I looked for the biaxial strain in the (001) plane at which the volume per atom of GeSnN2 (Ima2) reaches 13.76 Å³, within 0.02 Å³, by calculating it with PBEsol in VASP 6.6.1. Only -2.25, -1.5, -0.75 and 0 % can be used as settings.

The first run, at −1.5 %, gives 13.45 Å³.

At this point the result was too low. It is known that stretching a crystal usually gives it more volume, so the next run used 0 % and gave 13.77 Å³.

This is within the tolerance of the target, so I stopped the search here.

By interpolation between the runs, the value of exactly 13.76 Å³ corresponds to roughly −0.047 %.